## The pressure at which ZrO2 (fluorite) reaches a given change in volume per atom

We seek the pressure at which ZrO2 (fluorite) has a change in volume per atom of -1.21 %, to within 0.20 %, and determine it with rigid-ion Morse calculations in LAMMPS. Calculations are available only at the following settings: 4, 8, 12 and 16 GPa.

At 16 GPa, the starting point, the result is -4.56 %. A value that is too low at the very edge of the range leaves only one side to search. Of the settings on that side, 12 GPa comes next. It gives -3.53 %. A straight line through the last two runs reaches the target at about 3.0 GPa. The nearest setting available is 4 GPa, which gives -1.27 %. This lies within the tolerance of the target, so the search ends after three runs.